## Finding the pressure that gives Cd3Pb3B2C2 (P-6m2) a target mean nearest-neighbour distance

Runs with PET-OMAD-S in UPET are used to find the pressure at which the mean nearest-neighbour distance of Cd3Pb3B2C2 (P-6m2) equals 2.278 Å within 0.005 Å. Calculations are available only at the following settings: 0, 4, 8, 12 and 16 GPa.

Starting at 12 GPa, the run gives 2.287 Å.

The value so far is too high. Since pressure usually brings the atoms closer together, the next run moves to 16 GPa, which gives 2.264 Å. Between the neighbouring settings 12 GPa and 16 GPa the result passes the target value of 2.278 Å, but neither lies within the tolerance. The best available setting is 12 GPa, which gives 2.287 Å. Interpolating linearly puts the target at about 13.6 GPa.